Among 8 crystals of space group F-43m that contain molybdenum, we seek one whose Fermi velocity is 4.06 ×10⁵ m/s within 0.07 ×10⁵ m/s, calculating candidates one by one with LDA in FLEUR MaX-R8.1. The geometries used here are those obtained from an earlier relaxation with PBEsol. Each candidate's mean atomic mass is known from the outset and appears in the table that follows.

| candidate | mean atomic mass (u) |
|---|---|
| AlCu2Mo | 63 |
| TiNbRhMo | 85 |
| TaRuWMo | 140 |
| AlCuWMo | 93 |
| TiNbRuMo | 84 |
| TiAlWMo | 89 |
| AlNiWMo | 91 |
| TiNbAlMo | 66 |

Earlier results for crystals of space group F-43m that contain molybdenum show that those with a higher mean atomic mass mostly have a higher Fermi velocity, and this guides the choice of candidate.

The calculation for AlCuWMo, the first candidate, yields 5.14 ×10⁵ m/s.

To lower the result, a candidate with a lower mean atomic mass is needed, and TiNbAlMo (66 u) is calculated next, giving 2.22 ×10⁵ m/s.

On a linear estimate from the last two results, the target corresponds to a mean atomic mass of roughly 83 u. The closest remaining candidate is TiNbRuMo, at 84 u, which yields 4.05 ×10⁵ m/s.

This is the crystal that was looked for, and no further candidates need be examined.